Finding the pressure at which MgCu2O4 (I4_1/a) reaches a target lattice parameter c

The lattice parameter c of MgCu2O4 (I4_1/a) depends on the pressure. Using PBE in VASP 6.6.1, we search for the setting that brings it to 9.326 Å, within 0.005 Å. The setup permits calculations at 0, 1.5, 3 and 6 GPa, and no other values can be chosen.

Starting at 0 GPa, the value comes out as 9.434 Å. It is known that pressure usually shortens the lattice parameters. With the present value too high, the search therefore continues with 1.5 GPa, and the result is 9.405 Å. The last two runs suggest, by a linear estimate, a setting of about 5.6 GPa. The closest one available is 6 GPa, and it yields 9.328 Å. This agrees with the target of 9.326 Å within the tolerance, which concludes the search after three runs.